We look for a crystal with a band gap of 1.0 eV, give or take 0.2 eV, among 13 crystals of space group P2_1/c. The calculations use LDA in Quantum ESPRESSO and are done for one candidate at a time. The crystal structures used here had been relaxed beforehand with PBEsol. The mean atomic mass is already known for every candidate, as listed below.

\begin{tabular}{lr}
\hline
candidate & mean atomic mass (u) \\
\hline
OsSbSe & 130.3 \\
IrWO4 & 73.3 \\
RuSbTe & 116.8 \\
HfO2 & 70.2 \\
MgPdTe4 & 106.9 \\
CaLa2TiO6 & 46.2 \\
RuSbS & 85.0 \\
LiBO2 & 12.4 \\
VRuO4 & 36.0 \\
NaCO2 & 16.7 \\
CaLa2HfO6 & 59.2 \\
SiGeO4 & 27.5 \\
WTeO6 & 50.9 \\
\hline
\end{tabular}

For crystals of space group P2_1/c, earlier results suggest that the band gap tends to be smaller when the mean atomic mass is higher. We let this guide the search.

We start with CaLa2HfO6. The calculation gives 4.5 eV.

Since the value is too high, we look for a higher mean atomic mass. OsSbSe, at 130.3 u, gives 1.1 eV.

Since this crystal meets the target, the search is finished after two runs.